## Determination of the strain along a shortest lattice vector under uniaxial stress at which GeSnBi4Te8 (single layer) attains a specified ionisation energy

For GeSnBi4Te8 (single layer), the strain along a shortest lattice vector under uniaxial stress is to be found at which the ionisation energy equals 5.01 eV within 0.01 eV. Runs are made with PBEsol in VASP 6.6.1. The available settings are restricted to -1, 0, +1 and +2 %.

Starting at 0 %, the calculation yields 4.92 eV. The value is below the target, and the direction of change is not yet known, so +2 % is tried next. It gives 5.01 eV. With this result inside the tolerance, the search is complete after two runs.